## Strain normal to the plane of Si7Ge (C2/m) as a function of biaxial strain in the (010) plane

I ran PBEsol in GPAW to find the biaxial strain in the (010) plane at which Si7Ge (C2/m) reaches a strain normal to the plane of -0.38 %. The tolerance was 0.08 %. The runs are limited to -1.5, -0.75, +0.75 and +1.5 %.

The first run, at -0.75 %, gives 0.41 %. Right now the value is too high. Since a crystal that is stretched in a plane usually gets thinner across it, I moved to +0.75 %. The value there is -0.38 %. This is close enough to -0.38 %. The search ends after two runs.